Matching a target effective electron mass within crystals of three elements

One candidate at a time, LDA runs in CP2K 2026.2 look for a crystal among 16 crystals of three elements with an effective electron mass of 0.391 mₑ, within 0.050 mₑ. Each candidate's minimum direct gap, taken from earlier calculations:

| candidate | minimum direct gap (eV) |
|---|---|
| Sc2InN3 (Immm) | 1.528 |
| CdAl2O4 (spinel) | 2.845 |
| Zn4Te3Se (P4mm) | 0.592 |
| Na2CaSe2 (Ibam) | 2.006 |
| Ga4As3P (Pmm2) | 0.716 |
| AlBN2 (Pmc2_1) | 4.913 |
| YBiI6 (R3) | 2.718 |
| AlAgSe2 (I-42d) | 1.050 |
| SnC3O8 (C2) | 3.148 |
| ZnSn3O4 (Amm2) | 1.993 |
| MgHgS2 (P3m1) | 0.600 |
| Hg3Pb2Se5 (I-4m2) | 0.319 |
| Al3Ga4Sb7 (R3m) | 0.466 |
| Ca3SO6 (P2_1/m) | 3.526 |
| Na3BS3 (C2/c) | 2.466 |
| B4AsN3 (P-6m2) | 0.368 |

Since a larger minimum direct gap has mostly meant a larger effective electron mass for crystals of three elements in earlier results, the next candidate is picked by its minimum direct gap.

The first candidate, B4AsN3, gives 0.076 mₑ. Since the result falls short of the target, the next candidate is chosen with a larger minimum direct gap. This is AlAgSe2, with a minimum direct gap of 1.050 eV, and its calculation yields 0.115 mₑ. To go up, the next choice is ZnSn3O4, whose minimum direct gap of 1.993 eV is larger. It gives 0.356 mₑ. This crystal fits the target, so the search stops here.